Searching crystals of space group Amm2 for a wanted volume per atom

Let's search 11 crystals of space group Amm2 for one whose volume per atom comes to 14.2 Å³, within 0.7 Å³, calculating one candidate at a time with PET-MAD-S 1.6 in UPET.

What we have to start with is the mean atomic mass of each one:

```
candidate  mean atomic mass (u)
Sc5ZrVTe2                    69
Al2W2BC                      74
Ta2VCN2                      75
TaVB2                        63
RbNbO3                       45
AlIn3As4                     84
PbZrO3                       69
MgZnH3F                      19
NaNbO3                       33
GaIn3Sb3N                    99
KNbO3                        36
```

Going by earlier results for crystals of space group Amm2, those whose mean atomic mass is higher mostly have a volume per atom that is larger. That steers the next pick.

We start with NaNbO3, whose volume per atom comes out as 12.4 Å³. The result lies below the target. The next candidate therefore has a higher mean atomic mass, namely KNbO3 at 36 u, and gives 13.1 Å³. Below the target. Next is RbNbO3, whose mean atomic mass is higher at 45 u, giving 13.9 Å³. Here we have it: this crystal is the one we wanted.